### In search of the right strain along [100] under uniaxial stress: the mean nearest-neighbour distance of TaNbMoP3 (Amm2)

The aim here is to find the strain along [100] under uniaxial stress at which TaNbMoP3 (Amm2) attains a mean nearest-neighbour distance of 2.471 Å, to within 0.001 Å. The answer comes from calculations with PBEsol, run in VASP 6.6.1. Within this study, a crystal can be computed at -2, -1, 0, +1 and +2 % only.

An initial run is made at 0 %, and it gives 2.476 Å.

It is well established that stretching a crystal usually moves its atoms apart. As the current result was too high, the setting -1 % was the sensible next choice, and it returned 2.471 Å.

The result falls within the tolerance, which concludes the search.